This entry documents a search for the share of Br replaced by Cl at which CsLiBr2 (P4/nmm) attains a volume per atom of 33.627 Å³ (tolerance 0.300 Å³), using PBE in GPAW 26.7.0. Results exist for the settings 0, 25, 50, 75 and 100 % only. Intermediate settings were not computed.

At 0 %, the initial calculation yields 34.657 Å³. A value that is too high at the outermost setting leaves only one direction open. This was the outcome of the first run, and the search continued with 25 %, which gave 33.520 Å³. The result is close enough to 33.627 Å³, so no further runs are needed. The search took two runs.